HfVO4 (I4_1md): setting the volume per atom by means of the strain along [100] under uniaxial stress

The question is at which strain along [100] under uniaxial stress the volume per atom of HfVO4 (I4_1md) reaches 11.673 Å³, within 0.005 Å³. Calculations with MACE-MPA-0 in MACE provide the answer. Only the settings 0, +0.5, +1 and +1.5 % can be examined, as the runs are restricted to these values.

The search begins at 0 %, where the value is 11.605 Å³.

Because stretching a crystal usually gives it more volume, a result that is too low points to the side of the range where +1 % lies, and the run at that setting gave 11.673 Å³. That result falls within the tolerance, which brought the search to an end.